Search for a prescribed heat capacity at 300 K among crystals that contain zirconium

Using VASP with PBEsol, we screen 10 crystals that contain zirconium one by one for a heat capacity at 300 K of 24.9 J/(K·mol of atoms) within 0.3 J/(K·mol of atoms). From earlier calculations, the candidates have the following mean nearest-neighbour distances:

| candidate | mean nearest-neighbour distance (Å) |
|---|---|
| ZrTa3C4 (Pmmm) | 2.230 |
| ZrNiGe (half-Heusler) | 2.521 |
| Lu2ZrB6 (R-3m) | 2.075 |
| ZrTi (P4/mmm) | 3.004 |
| Zr2TaC2N (P-3m1) | 2.266 |
| ZrPt (Cmcm) | 2.753 |
| ZrHg3 (Cu3Au type) | 3.090 |
| ZrHfCo4Si4 (Cmmm) | 2.346 |
| Zr3TiC4 (Pm-3m) | 2.297 |
| ZrPtGe (half-Heusler) | 2.656 |

Guided by earlier results, in which crystals that contain zirconium with a larger mean nearest-neighbour distance mostly show a higher heat capacity at 300 K, the search proceeds accordingly.

1. For ZrPtGe, the first candidate, the heat capacity at 300 K is 23.8 J/(K·mol of atoms).
2. This is too low, so a crystal with a larger mean nearest-neighbour distance follows: ZrPt (2.753 Å), giving 24.7 J/(K·mol of atoms).

With this result, the crystal matching 24.9 J/(K·mol of atoms) is found.